# Selecting from crystals of space group R3m that contain carbon by elastic constant C13

We search 9 crystals of space group R3m that contain carbon for one with an elastic constant C13 of 196.6 GPa (to within 4.0 GPa), calculating candidates one by one with PET-OMAD-S in UPET 0.3.1.

The table below lists the formation energy for every candidate, taken from earlier calculations.

| candidate | formation energy (eV/atom) |
|---|---|
| MoSiC2 | 0.25 |
| SiSn3C6 | 1.36 |
| TiNbSiC | -0.70 |
| TaGaGeC | 0.29 |
| TiTa2NbC4 | -0.77 |
| VGaGeC | 0.35 |
| TiTaVC2 | -0.66 |
| Si9C | 0.17 |
| NbGaGeC | 0.28 |

For crystals of space group R3m that contain carbon, earlier results suggest that the elastic constant C13 is mostly lower where the formation energy is higher, and the search follows this trend.

The first candidate is MoSiC2, with an elastic constant C13 of 148.8 GPa. The value is too low, and TiTaVC2, having a lower formation energy of -0.66 eV/atom, is therefore examined. It gives 120.2 GPa. Against expectation, TiTaVC2 moved the result away from the target. The formation energy is clearly only part of the picture, and we continue. Since the value falls short, we try TiTa2NbC4, whose formation energy is lower at -0.77 eV/atom. It gives 199.0 GPa. This crystal is the one we were looking for, and the search ends here after three runs.